The question is at which pressure the band gap of GaInO3 (C2/m) reaches 1.57 eV, within 0.02 eV. We answer it with LDA calculations in GPAW. We used structures already relaxed with PBE and did not relax them again. Only 0, 2.5, 5 and 10 GPa are possible settings for a run here.

Starting from 2.5 GPa, we obtain 1.44 eV.
The value falls short, but one run gives no direction. At 10 GPa we get 1.76 eV.
From the last two runs, a straight line gives about 5.5 GPa. Closest available is 5 GPa, which gives 1.56 eV.
This is close enough to 1.57 eV, within the tolerance. The search ends after three runs.